Suppose we need the band gap of Ge3SO6 (Cmcm) to be 2.758 eV, within 0.004 eV. Calculations with rev-vdW-DF2 in VASP tell us which pressure achieves this. Calculations are available only at the following settings: 0, 1, 2 and 4 GPa.

We begin at 0 GPa and obtain 2.771 eV. Starting at the limit of the range, the first run gave too high a value. The remaining settings all lie on one side of it. Of these, 1 GPa comes next. Its run gives 2.760 eV. With that, the target is met within the tolerance, and the search ends.